### Selecting a crystal by its c-axis Drude plasma energy from among crystals that contain aluminium

The task is to find, among 13 crystals that contain aluminium, a crystal with a c-axis Drude plasma energy of 3.6 eV, within 0.2 eV. Candidates are calculated one after another with PBEsol in Quantum ESPRESSO. Values of the Fermi velocity from earlier calculations are available for all candidates and are listed below.

```
candidate,structure,mean Fermi velocity (×10⁵ m/s)
TiAlCu2,P4mm,3.63
Al2CuRu,P4/mmm,6.60
TiAl,NiAs type,3.06
AlWCN,P3m1,4.02
Ta2AlC,R3m,5.65
AlAg,P4/nmm,8.82
AlCuAg2,I-4m2,10.04
TiAl2Co,P4/mmm,3.13
Al2RhIr,P3m1,4.49
TiAl3,I4/mmm,4.67
NbAl3,I4/mmm,2.94
TiAlCoNi,P4mm,2.61
AlNi,R-3m,6.38
```

Among crystals that contain aluminium, a higher Fermi velocity has mostly been found together with a higher c-axis Drude plasma energy in earlier results. The search makes use of this.

We begin with TiAl3, which gives 4.0 eV. Since the value lies above the target, AlWCN follows, with its lower Fermi velocity of 4.02 ×10⁵ m/s. It yields 3.1 eV. From the last two results, a linear estimate places the target near a Fermi velocity of 4.38 ×10⁵ m/s. Al2RhIr, with 4.49 ×10⁵ m/s, is the nearest candidate left and gives 3.6 eV. With this value the target of 3.6 eV is met within the tolerance, and this crystal is taken as the one sought.